Choice of biaxial strain in the (010) plane for a target minimum direct gap in Mg7ZnO8 (P2/m)

For Mg7ZnO8 (P2/m), the minimum direct gap is to be brought to 3.228 eV, within 0.040 eV, by choice of biaxial strain in the (010) plane. Each run is a calculation with revPBE+D3(BJ) in CP2K. The geometries come from an earlier relaxation with PBE. Admissible settings: -3, -1.5, 0, +1.5 and +3 %. No intermediate values can be computed.

First run: −1.5 %, result 3.810 eV. Since the value exceeds the target and one run gives no direction, the next run is at 0 %. The result is 3.668 eV. A straight line through the last two runs reaches the target at about +4.6 %. The nearest available setting is +3 %, which gives 3.227 eV. The tolerance is met, so no further run is needed.